Question: which biaxial strain in the (001) plane brings the density of ZnCd2WN4 (Pc) to 7.729 g/cm³, within 0.010 g/cm³? Method: PBEsol in VASP 6.6.1. The settings that can be computed are -1.5, -0.75, 0, +0.75 and +1.5 %.

Starting at 0 % gives a value of 7.829 g/cm³. A value that is too high calls for a change of setting. It is known that stretching a crystal usually lowers its density. This points to +1.5 %. With +1.5 %, the value is 7.724 g/cm³.

This lies close enough to the target of 7.729 g/cm³. The search stops after two runs. Interpolating between runs gives about +1.429 % for exactly 7.729 g/cm³.